This search covers 12 crystals of space group Cmmm. The target is a formation energy of -2.10 eV/atom, within 0.10 eV/atom. PBE calculations in Quantum ESPRESSO are run for one candidate at a time. Earlier calculations provide one mean nearest-neighbour distance per candidate. The table lists these values.

```
candidate  mean nearest-neighbour distance (Å)
LuNbO4                                  2.0200
TiNbO4                                  2.0014
VW                                      2.6467
RuPbSe4                                 2.5464
TaV4FeO12                               1.9046
W5Mo                                    2.7490
CoNi2Ru                                 2.5054
Mg3FeB8                                 1.9561
Ta5CrC6                                 2.1836
AgRe                                    2.7093
Cs4Br3Cl                                3.7318
MgAu3                                   2.9007
```

Earlier results for crystals of space group Cmmm show that those with a larger mean nearest-neighbour distance mostly have a higher formation energy. This trend guides the choice of candidates.

The calculation for LuNbO4 comes first. It yields -3.08 eV/atom. The result falls short of the target. So we choose CoNi2Ru, whose mean nearest-neighbour distance is larger at 2.5054 Å. Its result is 0.12 eV/atom. From a linear estimate through the last two points, the target lies at a mean nearest-neighbour distance of about 2.1687 Å. Ta5CrC6, at 2.1836 Å, comes closest and returns -0.53 eV/atom. The search does not find the wanted crystal. Its mean nearest-neighbour distance is expected between 2.0200 Å and 2.1836 Å, according to the results and the guiding rule. No untried candidate has a mean nearest-neighbour distance in that interval. The best result so far belongs to LuNbO4, with -3.08 eV/atom. This conclusion rests on three runs in total.